We want to find the share of Mo replaced by Ta at which WMo3N4 (P-6m2) has a density of 10.827 g/cm³, allowing a tolerance of 0.200 g/cm³. The calculations use PET-OMat-S in UPET 0.3.1. Only the settings 0, 33.3, 66.7 and 100 % were available for the runs.

The initial setting is 33.3 %, and it gives 12.203 g/cm³.

This is too high, and a single run does not show which way to go. A second run at 100 % gives 15.013 g/cm³.

A straight line through the last two runs reaches the target at about 1 %. The nearest available setting is 0 %, which gives 10.720 g/cm³.

Since this matches the target of 10.827 g/cm³ within the tolerance, no further runs are needed.